Find the biaxial strain in the (111) plane for which the mean nearest-neighbour distance of Mn3Ge (Cu3Au type) equals 2.655 Å, within 0.001 Å. The calculations use r2SCAN and run in VASP. A calculation is possible at -0.8, 0, +0.8 and +1.6 %, but at no other setting.

The first setting is 0 %. The value there is 2.676 Å.

The value so far is too high. We know that stretching a crystal usually moves its atoms apart. So the next setting is −0.8 %, on the side this points to. It gives 2.655 Å.

This meets the target of 2.655 Å within the tolerance. The search took two runs.